**A search of germanium-doped crystals that contain gallium for a chosen substitution energy**

Calculations with PET-OMat-S in UPET 0.3.1 are used, one candidate at a time, to find which of 12 germanium-doped crystals that contain gallium reaches a substitution energy of 0.56 eV, allowing 0.05 eV.

Earlier calculations give the change in volume per atom of each candidate, as listed in the table below.

```json
[
  {"candidate": "Ga3In5Ir4", "crystal structure": "P-43m", "defect": "Ge-doped, cell of 24 atoms", "change in volume (%)": 0.06},
  {"candidate": "GaFe3", "crystal structure": "Fm-3m", "defect": "Ge-doped, cell of 32 atoms", "change in volume (%)": -0.36},
  {"candidate": "AlGa2In2P5", "crystal structure": "I-4m2", "defect": "Ge-doped, cell of 50 atoms", "change in volume (%)": 0.62},
  {"candidate": "GaSb", "crystal structure": "zinc blende", "defect": "Ge-doped, cell of 32 atoms", "change in volume (%)": 0.59},
  {"candidate": "MnGa4", "crystal structure": "Im-3m", "defect": "Ge-doped, cell of 30 atoms", "change in volume (%)": 0.11},
  {"candidate": "GaInSbAs", "crystal structure": "R3m", "defect": "Ge-doped, cell of 28 atoms", "change in volume (%)": -2.06},
  {"candidate": "Na2LiGaAs2", "crystal structure": "Cmce", "defect": "Ge-doped, cell of 24 atoms", "change in volume (%)": 0.56},
  {"candidate": "Ga4CdAs4Se", "crystal structure": "R3m", "defect": "Ge-doped, cell of 30 atoms", "change in volume (%)": 0.66},
  {"candidate": "GaInTe2", "crystal structure": "I4/mcm", "defect": "Ge-doped, cell of 32 atoms", "change in volume (%)": 0.08},
  {"candidate": "La6GaAs", "crystal structure": "P4/mmm", "defect": "Ge-doped, cell of 32 atoms", "change in volume (%)": 0.35},
  {"candidate": "AlGaPN", "crystal structure": "P3m1", "defect": "Ge-doped, cell of 36 atoms", "change in volume (%)": 0.56},
  {"candidate": "ThGa2", "crystal structure": "I4_1/amd", "defect": "Ge-doped, +1.6% biaxial strain in the (001) plane, cell of 30 atoms", "change in volume (%)": -0.05}
]
```

For germanium-doped crystals that contain gallium, earlier calculations indicate that where the change in volume per atom is larger, the substitution energy is mostly higher as well. This trend steers the search.

Starting with Ge-doped GaSb, the calculation gives 0.74 eV.

The value is too high, which points to a smaller change in volume per atom. The next choice, Ge-doped La6GaAs at 0.35 %, yields 0.64 eV.

A straight line through the last two results puts the target at a change in volume per atom of about 0.16 %. Of the candidates left, Ge-doped MnGa4 comes nearest, at 0.11 %, and gives 0.56 eV.

The value is close enough to the target of 0.56 eV, so the search ends with this crystal.